Runs in VASP with r2SCAN are used to find the pressure at which the lattice parameter c of TiVMoN3 (Imm2) comes to 9.062 Å, to within 0.004 Å. Calculations are limited to 0, 3, 6 and 9 GPa.

At 3 GPa, the first calculation gives 9.091 Å. So far the result is too high. It is known that pressure usually shortens the lattice parameters. The search therefore moves to 9 GPa, which gives 9.033 Å. The last two runs, joined by a straight line, point to about 6.0 GPa. The run is made at 6 GPa, the nearest setting, and gives 9.061 Å. That meets the target of 9.062 Å within the tolerance, so no further runs are needed.